This section searches 11 crystals of space group Amm2 for a transverse speed of sound of 4.402 km/s ± 0.100 km/s. Calculations use PET-OMat-S in UPET 0.3.1, one candidate at a time.

The table lists the mean nearest-neighbour distance of every candidate, taken from earlier calculations.

```
candidate     mean nearest-neighbour distance (Å)
TiAl2CoPt2                                 2.6002
ZrHf3N2                                    2.2420
KHf2FeO6                                   2.0767
Th3Co3SnPb2                                2.8355
Ti3Nb2VN6                                  2.1291
La2AuPt                                    3.0779
Al3GaSb2As2                                2.5588
ZrTiVSi3                                   2.6393
VWB2                                       2.0595
Co2Ni4P3                                   2.2212
TiNbAl3RhRu4                               2.5853
```

The choice of the next candidate follows a trend seen in earlier results for crystals of space group Amm2: a larger mean nearest-neighbour distance mostly comes with a lower transverse speed of sound. First calculated: KHf2FeO6, with a transverse speed of sound of 2.878 km/s. This is too low, so a crystal with a smaller mean nearest-neighbour distance is next: VWB2, with 2.0595 Å. It gives 4.377 km/s. This crystal fits the search, which ends after two runs.